# Finding a crystal with a given elastic constant C33 among crystals of three elements

Here it is shown how one of 11 crystals of three elements can be found with an elastic constant C33 within 8 GPa of 33 GPa. Each calculation is made with HSE06 in VASP 6.6.1 and covers a single candidate. From earlier calculations, the mean nearest-neighbour distance is already available for every candidate. These values are shown below.

```json
[
  {"candidate": "MgCdSe2 (P-4m2)", "mean nearest-neighbour distance (Å)": 2.60},
  {"candidate": "B2SbAs (P-4m2)", "mean nearest-neighbour distance (Å)": 2.16},
  {"candidate": "YBiO3 (P-3m1)", "mean nearest-neighbour distance (Å)": 2.32},
  {"candidate": "CsZnP (P-6m2)", "mean nearest-neighbour distance (Å)": 2.84},
  {"candidate": "AlCuSe2 (I-42d)", "mean nearest-neighbour distance (Å)": 2.41},
  {"candidate": "CsZnSb (P-6m2)", "mean nearest-neighbour distance (Å)": 3.11},
  {"candidate": "MgPbP2 (I-42d)", "mean nearest-neighbour distance (Å)": 2.56},
  {"candidate": "MgSiAs2 (I-42d)", "mean nearest-neighbour distance (Å)": 2.42},
  {"candidate": "MgCdS2 (P-4m2)", "mean nearest-neighbour distance (Å)": 2.48},
  {"candidate": "LaAlO3 (R-3c)", "mean nearest-neighbour distance (Å)": 2.02},
  {"candidate": "CdSiSb2 (I-42d)", "mean nearest-neighbour distance (Å)": 2.65}
]
```

The choice of candidates can be guided by earlier results for crystals of three elements. In those, the elastic constant C33 was mostly lower when the mean nearest-neighbour distance was larger.

A value of 248 GPa is obtained for B2SbAs, the first candidate.

The value is too high. The next candidate is therefore CdSiSb2, whose mean nearest-neighbour distance of 2.65 Å is larger, and 72 GPa is found for it.

The next candidate is chosen with a straight line through the last two results, which meets the target at a mean nearest-neighbour distance of about 2.76 Å. This is closest to CsZnP (2.84 Å), which gives 60 GPa.

This result is too high, so a crystal with a larger mean nearest-neighbour distance is chosen next: CsZnSb, whose mean nearest-neighbour distance is 3.11 Å. It gives 38 GPa.

This result lies within the tolerance, and the search among the crystals is stopped here after four runs.